One at a time, 10 crystals of two elements are calculated with PBEsol in VASP 6.6.1 until one gives a density of 9.1 g/cm³ within 0.3 g/cm³.

The mean atomic mass of each candidate is already known and listed below.

| candidate | structure | mean atomic mass (u) |
|---|---|---|
| La8S | P-62m | 127 |
| Ta2Ga3 | P4/m | 114 |
| Zr5Bi4 | P6_3/mcm | 144 |
| InBi | P4/mmm | 162 |
| CaB6 | Pm-3m | 15 |
| YP2 | P6/mmm | 50 |
| Fe2Ni3 | R-3m | 58 |
| Au2Si | P6_3/mmc | 141 |
| Si3Sn | P2_1/m | 51 |
| AgMo3 | Cmmm | 99 |

The choice of candidates relies on a trend from earlier results for crystals of two elements: a higher mean atomic mass mostly goes with a higher density. We begin with Si3Sn, obtaining 3.7 g/cm³. A higher mean atomic mass is needed, and La8S (127 u) is calculated next, returning 6.6 g/cm³. Next is InBi, whose mean atomic mass of 162 u is higher. Its result is 9.4 g/cm³. This identifies the crystal sought, which concludes the search.